Using PBE in GPAW, we calculate the minimum direct gap of 14 crystals of three elements one by one until a value of 1.394 eV, within 0.100 eV, is found.

Values of formation energy for all candidates, known from earlier calculations, are collected in the table below.

| candidate | formation energy (eV/atom) |
|---|---|
| TiSi2C3 (I-4m2) | -0.108 |
| NaInSe2 (R-3m) | -0.805 |
| HfGe3F10 (Pmmm) | -2.401 |
| GeSnS2 (Cm) | -0.314 |
| AlIn3N4 (P-43m) | -0.208 |
| Li4NCl (R-3m) | -0.866 |
| TiGeO3 (cubic perovskite) | -1.962 |
| PbZrO3 (R3m) | -2.489 |
| Cd4PbSe5 (Imm2) | -0.566 |
| Li2HgI4 (I-4) | -0.971 |
| ZnTl2I4 (P2_1) | -0.767 |
| Zn3HgS4 (P3m1) | -0.633 |
| TiSiO4 (P2_1) | -2.834 |
| Cs2ClF (R-3m) | -2.297 |

Earlier results for crystals of three elements link a higher formation energy to a smaller minimum direct gap in most cases, and the candidates are chosen accordingly. The calculation begins with PbZrO3 and yields 3.093 eV. The value is too high. We therefore turn to Li2HgI4, whose formation energy is higher at -0.971 eV/atom, and obtain 2.101 eV. To lower the result, we select Cd4PbSe5, with a higher formation energy of -0.566 eV/atom. Its value is 1.364 eV. This crystal meets the target, and no further candidates are examined.